# Identifying a crystal with a target volume per atom among crystals of three elements

We sought, among 13 crystals of three elements, a crystal with a volume per atom of 11.6 Å³ to within 0.8 Å³. Candidates were calculated one after another with PBE using the unnamed code. The candidates and their previously known mean atomic mass are as follows.

\begin{tabular}{lrr}
\hline
candidate & structure & mean atomic mass (u) \\
\hline
Al2InN3 & P6\_3/mmc & 35.13 \\
Mg3CdSe4 & P4/mmm & 62.65 \\
Be3CdO4 & P6/mmm & 25.43 \\
Nb2MoTe6 & R-3 & 116.37 \\
Cs2CdSi & P4/mmm & 101.58 \\
Zn5BiO & P3m1 & 78.84 \\
Na3OF & Pm-3m & 20.79 \\
Al2W2O & P6/mmm & 87.53 \\
Li3ReBi & R-3c & 83.20 \\
BeCdO2 & P4/nmm & 38.36 \\
Ga2SnO2 & P-3m1 & 58.03 \\
Sc2SnS & P-3m1 & 60.17 \\
MgSi2N2 & R-3m & 21.70 \\
\hline
\end{tabular}

Earlier results establish a tendency within crystals of three elements: those with a higher mean atomic mass mostly have a larger volume per atom. The candidates were chosen with this in mind. For Li3ReBi, the first candidate, the calculation yields 20.6 Å³. The value lies above the target. The next candidate, Ga2SnO2, has a lower mean atomic mass of 58.03 u and gives 16.1 Å³. A straight line through the two most recent results meets the target at a mean atomic mass near 32.86 u. The nearest remaining candidate, Al2InN3 with 35.13 u, gives 10.0 Å³. Fitting a straight line to the last two points, the target corresponds to a mean atomic mass near 41.14 u. BeCdO2, at 38.36 u, is the nearest candidate left and yields 11.1 Å³. This crystal thus satisfies the target of 11.6 Å³ within the tolerance and is the one sought.